**Matching a required formation energy within crystals of space group Pmm2 that contain sulfur**

Of 13 crystals of space group Pmm2 that contain sulfur, which reaches a formation energy of −0.94 eV/atom, within 0.03 eV/atom? Calculations with PBE in VASP 6.6.1 answer this, one candidate at a time.

The volume per atom of each candidate, known from earlier calculations, is listed below.

\begin{tabular}{lr}
\hline
candidate & volume per atom (Å³) \\
\hline
ZnCdSeS & 24.7 \\
Ge4Te2SeS & 25.0 \\
MgCd2SnS4 & 29.2 \\
Pb4Te2SeS & 32.0 \\
MgZnSeS & 23.4 \\
ZnHgSeS & 25.1 \\
Mg2Zn2TeS3 & 23.9 \\
ZrWS2 & 16.1 \\
MgZn3S4 & 20.9 \\
ZnGeSeS & 21.4 \\
Sn4Te2SeS & 29.9 \\
LiNbSO & 15.4 \\
MgSnSeS & 24.5 \\
\hline
\end{tabular}

For crystals of space group Pmm2 that contain sulfur, earlier results link a larger volume per atom to a higher formation energy in most cases. The choice follows this rule. Starting with Ge4Te2SeS gives a formation energy of −0.11 eV/atom. Too high. Next is a crystal with a smaller volume per atom: LiNbSO, at 15.4 Å³. It gives −1.51 eV/atom. Following a linear estimate, the target should lie at a volume per atom of about 19.3 Å³. No remaining crystal is closer to this than MgZn3S4, at 20.9 Å³. Its result is −0.95 eV/atom. This meets the target within the tolerance, so the search ends here with this crystal.